Among 9 films with (010) faces that contain oxygen, we seek one whose electron affinity is 4.57 eV within 0.10 eV, calculating candidates one by one with PBE in CP2K. Earlier calculations provide the band gap of all candidates, as summarized below.

```
candidate	crystal structure	film	band gap (eV)
Ti2N2O(010)	Cc	7.7 Å	1.7
Si2N2O(010)	Cmc2_1	8.3 Å	3.3
TaAlO4(010)	Pbcn	11.4 Å	3.3
NaLiCl2O8(010)	Amm2	10.2 Å	5.3
MgZn2O3(010)	Imm2	14.7 Å	1.5
GeSnO4(010)	P2_1/c	9.3 Å	1.2
ZrGeO4(010)	Cmmm	10.1 Å	0.5
Nb2O5(010)	Pmmn	12.9 Å	1.5
Li2PdO2(010)	Immm	5.7 Å	1.0
```

For films with (010) faces that contain oxygen, earlier results link a larger band gap with a smaller electron affinity in most cases, which indicates where to look next. NaLiCl2O8(010) comes first and gives 2.32 eV. The value is too low, which points to a smaller band gap. The next candidate, Si2N2O(010) at 3.3 eV, gives 3.42 eV. The last two results, taken along a straight line, suggest a band gap of roughly 1.2 eV. Among the candidates left, GeSnO4(010) with 1.2 eV is the closest match and gives 6.72 eV. A value that is too high calls for a larger band gap, so Ti2N2O(010), whose band gap is 1.7 eV, is calculated next, giving 4.63 eV. With this result the crystal sought is found, and no further candidates are examined.